**Search for the pressure that sets the volume per atom of W2SeO9 (P4/mmm)**

The aim is to find the pressure at which W2SeO9 (P4/mmm) has a volume per atom of 13.39 Å³, within 0.01 Å³. The volume per atom is calculated with PBE in Quantum ESPRESSO. Calculations are available only at 0, 1.5, 3 and 4.5 GPa.

We start at 3 GPa, which gives 13.48 Å³.

Given that pressure lowers the volume per atom and that the present value is too high, the next run uses 4.5 GPa. Its result is 13.39 Å³. With this result inside the tolerance, the search is complete after two runs.